Finding the biaxial strain in the (001) plane that gives LuZn (CsCl type) a target mean nearest-neighbour distance

Target: a mean nearest-neighbour distance of 2.9925 Å for LuZn (CsCl type), within 0.0010 Å. The setting varied is biaxial strain in the (001) plane, and each run is carried out with rev-vdW-DF2 in CP2K. The permitted settings are fixed at -2.4, -1.6, -0.8 and 0 %, and no other values can be requested.

Starting at 0 % gives a value of 2.9985 Å.

At this point the result is too high. It is known that stretching a crystal usually moves its atoms apart, so the search moves to -0.8 %, obtaining 2.9921 Å.

That is within the tolerance of the target value, and no further runs are needed.